# On the pressure required for a given volume per atom of ScN (rock salt)

To find the pressure at which ScN (rock salt) has a volume per atom of 11.168 Å³ (within 0.010 Å³), I ran a series of r2SCAN calculations in the unnamed code. Runs are possible at 0, 2, 4 and 6 GPa and at no other settings.

At 0 GPa, the calculation gives 11.376 Å³. At this point the result is too high. It is known that pressure lowers the volume per atom, so the search moves to 2 GPa. This gives 11.272 Å³.

A straight line through the last two runs reaches the target at about 4.0 GPa. The nearest available setting is 4 GPa, which gave 11.172 Å³. This meets the target within the tolerance. The search is complete after three runs.

For reference, the table below lists all runs described above, in the order in which they were made.

| pressure (GPa) | volume per atom (Å³) |
|---|---|
| 0 | 11.376 |
| 2 | 11.272 |
| 4 | 11.172 |